Calculations with Stillinger-Weber in LAMMPS 22 Jul 2025 were made to find at which share of Zn replaced by Cd the lattice parameter b of Zn4SeS3 (Amm2) would come to 7.777 Å, with a tolerance of 0.030 Å. Calculations could be performed at 0, 25, 50, 75 and 100 %, and at these settings alone.

Starting at 75 %, the calculation gave 8.185 Å. The value was too high. Since one run alone did not indicate the direction, a second one followed at 25 %, giving 7.866 Å. A straight line through the two most recent runs met the target at roughly 11 %. Since 0 % was the nearest available setting, it was taken next. It gave 7.785 Å. Since the value was within the tolerance, the search concluded, having required three runs in all.